# Tuning the lattice parameter a of ZrRu (CsCl type) by pressure

The question is at which pressure the lattice parameter a of ZrRu (CsCl type) reaches 3.2260 Å, within 0.0020 Å. We answer it with PET-OMat-S calculations in UPET. For this question, only the settings 0, 2, 4 and 8 GPa are open to us in the runs.

We begin with 0 GPa, which yields 3.2708 Å. Known from physics: pressure usually shortens the lattice parameters. With the current value too high, the search moves to 4 GPa and obtains 3.2476 Å. A straight line through the last two runs reaches the target at about 7.7 GPa. The nearest available setting is 8 GPa, which gives 3.2262 Å. The result is within the tolerance, which completes the search. In total we made three runs.

The table below lists every run described above, in the order in which it was made.

| pressure (GPa) | a (Å) |
|---|---|
| 0 | 3.2708 |
| 4 | 3.2476 |
| 8 | 3.2262 |